Target: a minimum direct gap of 2.107 eV (tolerance 0.010 eV) for GaP (zinc blende), to be reached by adjusting the shear strain between [001] and [110]. Method HLE17, code VASP. Structure relaxation was done separately, with r2SCAN, before these calculations. No settings other than 0, +1.5, +3 and +4.5 % can be run.

The search begins at 0 %, which gives 2.168 eV.

Too high at the extreme setting, so the next run moves inward. At +1.5 % the result is 2.109 eV.

This is within the tolerance, and the search ends after two runs.